## Finding the share of P replaced by As that gives MoP (WC type) a set volume per atom

Using VASP 6.6.1 with MS0, we change the share of P replaced by As for MoP (WC type) until its volume per atom lies within 0.080 Å³ of 15.342 Å³. Only 0, 33.3, 66.7 and 100 % are available as settings for the runs.

A first calculation at 33.3 % yields 14.832 Å³. Too low. With a single point the direction is unknown, so we try 100 %, which gives 15.835 Å³. A straight line through the last two runs reaches the target near 67 %. The nearest available setting is 66.7 %, which gives 15.329 Å³. That meets the target 15.342 Å³ within the tolerance. Search complete after three runs.